**Setting the energy above the undeformed crystal of Al2Au (Fm-3m) by variation of shear strain ε_xy**

For Al2Au (Fm-3m), the shear strain ε_xy was sought at which the energy above the undeformed crystal equalled 2.3 meV/atom to within 0.2 meV/atom. The energy above the undeformed crystal was calculated with PBE using the unnamed plane-wave code. Runs were possible only at the following settings: +0.29, +0.57, +0.86, +1.14, +1.43, +1.71 and +2 %.

Starting at +0.86 %, the calculation gave a value of 0.9 meV/atom.

The current value was too low, and because the energy rises as the crystal is deformed further, the search turned to the side this implied. At +1.43 % the result was 2.4 meV/atom.

The value was within the tolerance, so the search concluded after two runs.